We wanted to find the pressure at which NbSbO4 (Cmmm) had a lattice parameter b of 6.92 Å, give or take 0.01 Å. For that we ran PBEsol in the unnamed code. Only the settings 0, 4, 8 and 12 GPa are admissible for the calculations.

At 0 GPa, the starting point, the calculation gave 7.14 Å. At this point the value was too high. We knew that pressure usually shortens the lattice parameters, so we moved to 8 GPa, which gave 6.98 Å.

Going by a straight line through the two latest results, the target sat at roughly 11.0 GPa. The closest setting on offer was 12 GPa, which came out at 6.92 Å. That was within the tolerance, so we stopped there.